We want the biaxial strain in the (0001) plane at which the density of states near the Fermi level of WSnSe4 (P-6m2) comes to 0.364 states/eV per atom, give or take 0.008 states/eV per atom. Calculations with rev-vdW-DF2 in Quantum ESPRESSO 7.5 should tell us. For this study, runs are limited to -2.4, -1.2, 0, +1.2 and +2.4 %, with nothing in between.

We start at 0 % and get 0.327 states/eV per atom. That is too low, and one run does not show which way to move, so the second run goes at -2.4 %. It gives 0.438 states/eV per atom. A linear estimate from the last two points puts the target near -0.8 %, so we run the closest setting, -1.2 %, and get 0.363 states/eV per atom. That is inside the tolerance, so the search stops here after three runs.